# Finding the shear strain between [0001] and [1-100] that sets the band gap of SiC (wurtzite)

This search looks for the shear strain between [0001] and [1-100] at which the band gap of SiC (wurtzite) comes to 2.08 eV, within 0.01 eV. Each run uses PBEsol in FLEUR. Only the values 0, +1.12, +2.25 and +3.38 % can be sampled in the calculations.

The starting point is 0 %. It gives 2.12 eV. Run one used the outermost setting, and the value came out too high. The remaining settings are all on one side. The search moved to +2.25 %. This run gave 2.08 eV. The result is within the tolerance, so the search stops. In total we made two runs.